At what biaxial strain in the (001) plane is the density of Si3Bi (Im-3m) equal to 6.021 g/cm³, within 0.020 g/cm³? WC calculations in Quantum ESPRESSO 7.5 give the answer. Calculations can be done at -1, 0, +1 and +2 % and at no other setting.

First run: 0 %, result 5.912 g/cm³.

The current value is too low. It is known that stretching a crystal usually lowers its density. This points to -1 %, and the run there gives 6.021 g/cm³. Close enough to the target. Search finished after two runs.